## Choosing the pressure that gives Al3Cu2Pt (Fmm2) its target density

Find the pressure that brings the density of Al3Cu2Pt (Fmm2) to 7.928 g/cm³ within 0.020 g/cm³. Calculations use EAM in LAMMPS 22 Jul 2025. Only 0, 1.5, 3 and 4.5 GPa may be used as settings for the runs.

Starting at 0 GPa, the calculation gives 7.582 g/cm³. At present the value is too low. It is known that pressure raises the density, so the search moves to 3 GPa. This gives 7.838 g/cm³.

A linear estimate from the last two runs puts the target near 4.1 GPa. We take the closest setting, 4.5 GPa, and obtain 7.930 g/cm³. This falls within the tolerance, which ends the search.